Out of 14 crystals of space group I4/mmm, the goal is one with a Drude plasma energy of 3.73 eV, within 0.20 eV. Candidates are calculated one after another with PBEsol in GPAW.

Here are the Fermi velocities of the candidates, taken from calculations done before:

| candidate | mean Fermi velocity (×10⁵ m/s) |
|---|---|
| LaC2 | 7.5 |
| VMo2 | 6.9 |
| V2Ga | 2.7 |
| Hf2Au | 4.9 |
| V2Al | 2.8 |
| LuAg2 | 6.7 |
| NbMo2 | 7.6 |
| Al | 14.6 |
| TiMo2 | 5.0 |
| InAu2 | 11.2 |
| TaMo2 | 7.9 |
| CuPt3 | 2.6 |
| TiGa3 | 5.6 |
| LuAu2 | 7.3 |

Among crystals of space group I4/mmm, a higher Fermi velocity has mostly gone together with a higher Drude plasma energy in earlier results, and we can use that to pick candidates.

The first candidate is VMo2, and its Drude plasma energy comes out at 7.35 eV.

That is too high, so the next candidate should have a lower Fermi velocity: V2Ga, with 2.7 ×10⁵ m/s. It gives 3.88 eV.

With 3.88 eV, V2Ga is close enough to 3.73 eV. The search needed two runs.